**Which value of the thickness of a film with (110) faces gives AgPS3 (C2/m) the required band gap**

We want the thickness of a film with (110) faces that brings the band gap of AgPS3 (C2/m) to 1.425 eV, with a tolerance of 0.009 eV. To find it, we run calculations with PBE+D3 in CP2K 2026.2 at several settings. The atomic positions and cell shapes were taken from a relaxation with PBE. Keep in mind that results can be obtained for 5.7, 11.3, 17 and 22.6 Å only, so those are the settings we can check.

The first run, at 11.3 Å, gives 1.503 eV.

Since the result is too high and one point says nothing about the trend, we also try 17 Å. This gives 1.431 eV. That is within the tolerance of the target, so no further runs are needed.